We determine the strain along [111] under uniaxial stress at which Al2Au (antifluorite) has a mean nearest-neighbour distance of 2.5901 Å. The tolerance is 0.0007 Å. Calculations use r2SCAN as implemented in the unnamed plane-wave code. Calculations are available only at -1, -0.5, 0, +0.5 and +1 %.

Our first run uses 0 % and returns 2.6025 Å. The result to date is too high. The next step follows from the fact that stretching a crystal usually moves its atoms apart. Setting -0.5 % gives 2.5961 Å. Fitting a straight line to the last two points gives roughly -0.97 %. The nearest setting we can use is -1 %. It returns 2.5898 Å. This agrees with the target within the tolerance, and the search ends.